Calculations with PBE+D3 in GPAW 26.7.0 are made, one candidate after another, to find which of 9 crystals of two elements reaches a band gap of 5.28 eV within 0.20 eV. All structures used here were first relaxed with r2SCAN.

Each candidate is listed below with its mean atomic mass, a quantity already known:

| candidate | mean atomic mass (u) |
|---|---|
| CaAg (Cmcm) | 74 |
| SiO2 (rutile) | 20 |
| SiC (wurtzite) | 20 |
| SiO2 (P6_422) | 20 |
| Cu2Pb (I4/mmm) | 111 |
| Zn3Sn (I4/mmm) | 79 |
| CdS (wurtzite) | 72 |
| Ge15Pb (P3m1) | 81 |
| MgTe (rock salt) | 76 |

Earlier results for crystals of two elements show that those with a higher mean atomic mass mostly have a smaller band gap. This guides the choice of candidates.

1. Zn3Sn is calculated first and gives 0.00 eV.
2. Being too low, this result points to a crystal with a lower mean atomic mass. The choice falls on SiO2 (rutile) (20 u), which yields 5.30 eV.

This crystal therefore meets the requirement, and the search ends.